**Screening crystals of space group R-3m by minimum direct gap**

Among 12 crystals of space group R-3m, we seek one with a minimum direct gap of 4.18 eV, allowing a deviation of 0.20 eV. Each candidate is calculated separately with PW91, using GPAW. The crystal structures used here had already been relaxed with PBEsol before these calculations were run.

The following table lists the candidates together with their mean atomic masses, which were available beforehand.

```
candidate,mean atomic mass (u)
SrCaF4,34
MgZnO2,30
TlPF6,44
LuOF,70
HfSnO4,60
LiSbTe2,96
CsMgCl3,53
MgSiN2,20
CsLaCl4,69
GaIn3Cd2O8,55
CaMgO2,24
LiYTe2,88
```

Among crystals of space group R-3m, earlier results indicate that a higher mean atomic mass mostly goes with a smaller minimum direct gap, so the search was steered by the mean atomic mass of each candidate.

Calculating LuOF first yields a minimum direct gap of 3.64 eV. The result is too low. A crystal with a lower mean atomic mass is chosen next, namely CsLaCl4, with 69 u, and the calculation gives 4.20 eV. This crystal is therefore the one the search was looking for, found after two runs.